# Finding the pressure at which CdS (wurtzite) reaches a chosen minimum optical phonon frequency

Calculations with PBEsol in VASP are used to find out which pressure brings the minimum optical phonon frequency of CdS (wurtzite) to 37.7 cm⁻¹, to within 1.0 cm⁻¹. It should be kept in mind that runs are possible only at 0, 2, 4 and 6 GPa.

The search starts at 6 GPa, where the result is 21.4 cm⁻¹.

Since the first result was too low and it came from the setting at the very end of the range, the search had to move in the only direction left. This led to 2 GPa, which gave 37.2 cm⁻¹.

This result is close enough to the target of 37.7 cm⁻¹, and the search stops after two runs.